# In3Te2S (P-3m1): the biaxial strain in the (0001) plane required for a given volume per atom

It was to be found at which biaxial strain in the (0001) plane the volume per atom of In3Te2S (P-3m1) comes to 27.93 Å³, within 0.03 Å³. For this, calculations were run with r2SCAN in VASP 6.6.1. The settings at which runs are possible are limited to -1.5, -0.75, 0, +0.75 and +1.5 %.

A value of 27.61 Å³ was obtained from the first run, at 0 %. The run so far gave a value that is too low, and stretching a crystal usually gives it more volume. This points towards +0.75 %, which was run next and gave 27.77 Å³. By a linear estimate through the last two runs, about +1.50 % would be needed. At +1.5 %, the nearest setting available, 27.93 Å³ was obtained. The target of 27.93 Å³ is met within the tolerance, so no further runs were needed.